Calculations with PET-MAD-S 1.6 in UPET determine which biaxial strain in the (001) plane brings the maximum zone-centre phonon frequency without LO shift of Si (diamond) to 500.0 cm⁻¹, within 0.8 cm⁻¹. Runs are possible only at the following settings: 0, +1, +2 and +3 %.

The first run, at 0 %, gives 510.5 cm⁻¹.

Because the starting setting lies at the edge of the range and its result is too high, the remaining settings all lie on one side. Of these, +1 % is run next and yields 505.6 cm⁻¹.

A straight line through the last two runs reaches the target at about +2.1 %. The nearest available setting is +2 %, which gives 500.1 cm⁻¹.

With this result inside the tolerance of the target, the search is complete.

Below, the complete sequence of runs is given as a table, from first to last.

```
strain (%)  max. phonon at Γ, no LO shift (cm⁻¹)
0                                          510.5
1                                          505.6
2                                          500.1
```